At what pressure does the maximum atomic spin moment of Co2Ni2Pd (R-3m) come to 1.75 μB, within 0.01 μB? I answered this with PBE calculations in VASP. Before these calculations, the structures were relaxed using a different method, PBEsol. The calculations were limited to the settings 0, 5, 10 and 20 GPa. Any answer therefore refers to one of these values rather than to a point in between.

The search began with a run at 0 GPa, giving 1.77 μB. The first run used the setting at one end of the available range, and the value it gave was too high. This meant that only the settings on one side of it were left to try, so the next run used 5 GPa, which gave 1.75 μB. This is close enough to 1.75 μB to meet the tolerance, and so the search ended.